**The pressure at which CsPt2Se3 (R-3m) reaches the wanted band gap**

To find the pressure at which CsPt2Se3 (R-3m) has a band gap of 0.82 eV (within 0.01 eV), I did a series of PBE runs with CP2K 2026.2. I should mention that I'm limited to 0, 2, 4 and 6 GPa, and runs at any other setting aren't possible.

To begin with I did a run at 0 GPa and got 1.03 eV.
The first run used a setting at one end of the range, and its result was too high. That leaves only the settings on one side, so I tried 4 GPa next, which gave 0.89 eV.
Drawing a straight line through the last two results gives about 6.0 GPa for the target. The closest setting I could use was 6 GPa, and there the result was 0.81 eV.
That falls within the tolerance, so no further runs were needed.

For reference, here are all the runs described above, in the order I did them.

| pressure (GPa) | band gap (eV) |
|---|---|
| 0 | 1.03 |
| 4 | 0.89 |
| 6 | 0.81 |